We look for a Fermi velocity of 3.905 ×10⁵ m/s, within 0.300 ×10⁵ m/s, among 13 crystals that contain platinum. Each candidate is calculated separately. The method is PBEsol, the program Elk. Before these calculations, all structures had been relaxed with PBE.

The table gives the known mean atomic mass of each candidate.

| candidate | structure | mean atomic mass (u) |
|---|---|---|
| GaPt3 | Cu3Au type | 163.7 |
| PtTe2 | CdI2 type | 150.1 |
| LiIn2Pt | Heusler | 107.9 |
| Al2Pt | antifluorite | 83.0 |
| MgPtSb | half-Heusler | 113.7 |
| PtSi | CsCl type | 111.6 |
| ScPt3 | Cu3Au type | 157.5 |
| InPt3 | Cu3Au type | 175.0 |
| Al2CoPt | Heusler | 77.0 |
| Zn2Pt | antifluorite | 108.6 |
| Al2Pt | I4/mmm | 83.0 |
| Zn2PdPt | P4/mmm | 108.1 |
| AuPt2Sn | Heusler | 176.5 |

Among crystals that contain platinum, a higher mean atomic mass mostly goes with a lower Fermi velocity. Earlier results show this. It guides our choice.

We start with GaPt3. The result is 3.414 ×10⁵ m/s.

This lies below the target. So we move to a lower mean atomic mass. ScPt3 has 157.5 u and gives 3.815 ×10⁵ m/s.

This crystal meets the target of 3.905 ×10⁵ m/s. The search ends after two runs.